### Adjusting the biaxial strain in the (010) plane to reach a set mean nearest-neighbour distance in W3MoSe8 (Pmm2)

The aim was to find the biaxial strain in the (010) plane for which W3MoSe8 (Pmm2) has a mean nearest-neighbour distance of 2.5628 Å, to a tolerance of 0.0010 Å. Calculations were carried out with rev-vdW-DF2 in VASP 6.6.1. Runs are available at -1.5, 0, +1.5 and +3 % and at no other settings.

The first run was performed at 0 % and gave 2.5438 Å. The next setting, +1.5 %, was selected on physical grounds: the value so far was too low, and stretching a crystal usually moves its atoms apart. This run gave 2.5532 Å. The last two results, joined by a straight line, point to about +3.0 %. A calculation at the nearest available setting, +3 %, gave 2.5634 Å. The result is within the tolerance, and no further runs were needed. In total the search took three runs.

For reference, the runs described above are summarised below in chronological order.

```json
[
  {"strain (%)": 0, "mean nearest-neighbour distance (Å)": 2.5438},
  {"strain (%)": 1.5, "mean nearest-neighbour distance (Å)": 2.5532},
  {"strain (%)": 3, "mean nearest-neighbour distance (Å)": 2.5634}
]
```